Searching crystals of space group Cm that contain sulfur for a given effective electron mass

We're looking among 12 crystals of space group Cm that contain sulfur for one with an effective electron mass of 0.55 mₑ, to within 0.02 mₑ. We work through them one by one, using PBE+D3(BJ) in CP2K.

For each candidate, the band gap is already known from earlier calculations, as shown in the table.

```
candidate       band gap (eV)
Cd6TeSe2S3                0.5
Li3PSe3S                  1.9
In6TeSe3S2                0.4
Ge2SeS3                   1.2
Al4Ga2Tl6Se9S3            0.4
In3TeSeS                  0.4
SnSeS                     0.6
Ge2Se3S                   0.7
Zn3CdTe2SeS               0.7
Cd3TeSeS                  0.5
In6Se5S                   0.4
Zn4TeS3                   0.8
```

Here's a helpful pattern: among crystals of space group Cm that contain sulfur, the band gap and the effective electron mass tend to rise together. A larger band gap mostly means a larger effective electron mass.

We begin with Al4Ga2Tl6Se9S3 and get an effective electron mass of 0.08 mₑ. Since the result is below the target, we pick Ge2SeS3 with its larger band gap of 1.2 eV. That gives 0.56 mₑ. So the search stops here: this crystal is the one, found after two runs.